For 14 films that contain zinc, the band gap is computed candidate by candidate with LDA in VASP 6.6.1 until one reaches 1.818 eV within 0.100 eV.

For each candidate, the mean nearest-neighbour distance is available from earlier calculations and is given in the table below.

| candidate | crystal structure | film | mean nearest-neighbour distance (Å) |
|---|---|---|---|
| Zn2Hg3Pd5(110) | – | 11 Å, Zn at the surface | 2.680 |
| Li3Zn2SbO6(010) | C2/m | 4.5 Å | 1.929 |
| ZnGaNiBi(11-20) | P3m1 | 8.1 Å | 2.422 |
| InGaZnO4(11-20) | R3m | 8.2 Å | 1.927 |
| Mg3Zn3Sn2(0001) | – | 10 Å, Zn at the surface | 2.820 |
| Zn2CdTe3(11-20) | P3m1 | 8.7 Å | 2.598 |
| MgZn4S5(11-20) | R3m | 5.7 Å | 2.259 |
| ZnTe(11-20) | wurtzite | 4.2 Å | 2.527 |
| ZnCd2Hg3Te6(010) | Cm | 13.5 Å | 2.691 |
| HgZnTe2(11-20) | R3m | 8.8 Å | 2.620 |
| ZnCdSb3I(010) | Cc | 15.0 Å | 2.695 |
| ZnPd(11-20) | R-3m | 5.7 Å | 2.504 |
| ZnSe(110) | zinc blende | 5.9 Å | 2.372 |
| ZnS(11-20) | R3m | 3.7 Å | 2.216 |

For films that contain zinc, a smaller band gap is mostly found together with a larger mean nearest-neighbour distance, according to earlier results. Candidates are chosen accordingly.

Starting with MgZn4S5(11-20), the band gap is 2.384 eV. This is above the target, so the next candidate has a larger mean nearest-neighbour distance: ZnGaNiBi(11-20), with a mean nearest-neighbour distance of 2.422 Å. It gives 0.000 eV. Assuming a straight line through the last two results, the target lies at a mean nearest-neighbour distance of about 2.298 Å. ZnSe(110) (2.372 Å) is closest and yields 1.820 eV. This is the crystal that was sought, and the search ends.